# Pressure as a means to set the band gap of K2Zn3TeN2 (P6/mmm)

At which pressure does the band gap of K2Zn3TeN2 (P6/mmm) reach 0.864 eV, within 0.004 eV? We answer this with LDA calculations in Quantum ESPRESSO. Calculations are available only at 0, 0.5, 1 and 1.5 GPa.

The run at 0 GPa returns 0.831 eV. The opening run at an extreme setting came out too low, which leaves settings on one side only. At 0.5 GPa, the value is 0.862 eV. This is within tolerance, and the search ends.